### Determination of the biaxial strain in the (110) plane that yields a prescribed band gap in MgZnTl2H6 (Fm-3m)

For MgZnTl2H6 (Fm-3m), the biaxial strain in the (110) plane giving a band gap of 0.646 eV within 0.004 eV is searched for, using PBEsol as implemented in GPAW. The settings considered here are restricted to 0, +0.8, +1.6 and +2.4 %.

An initial run is made at +0.8 % and results in 0.615 eV. The result falls short of the target. A second run, at +2.4 %, is needed to establish the direction, and it gives 0.562 eV. From a straight line through the two most recent results, the target is expected at about -0.14 %. The run is made at 0 %, the nearest available setting, and gives 0.645 eV. With this value, the target of 0.646 eV is met within the tolerance, so the search was ended after three runs.